Among 13 crystals of space group I4/mmm, I looked for one with a formation energy of -2.63 eV/atom to within 0.10 eV/atom, running PBEsol in the unnamed plane-wave code on one candidate after the other.

Earlier calculations already provide the mean nearest-neighbour distance of all candidates:

```
candidate    mean nearest-neighbour distance (Å)
Y2NiO4                                      2.02
TiCo2Si2                                    2.32
Sr2Ti2P2OF2                                 2.33
Ti2VC3                                      2.09
Zn4Ni                                       2.39
Al3Ru2                                      2.54
Ti3WC4                                      2.14
TiIr3                                       2.71
ZrW2N3                                      2.13
Ta3Mo2                                      2.75
Au2Pd                                       2.79
ZnAg3Pt4                                    2.78
CaCu2Sn2                                    2.72
```

Among crystals of space group I4/mmm, a larger mean nearest-neighbour distance has mostly gone with a higher formation energy in earlier results, so the next candidate is chosen accordingly.

I started with ZnAg3Pt4 and got a formation energy of -0.07 eV/atom. The last result lies above the target. Going to a smaller mean nearest-neighbour distance, the choice is Ti2VC3 with 2.09 Å, giving -0.79 eV/atom. Too high. The next candidate is Y2NiO4, whose mean nearest-neighbour distance is smaller at 2.02 Å, and it gives -2.63 eV/atom. The value is acceptably close to -2.63 eV/atom, which makes this crystal the answer.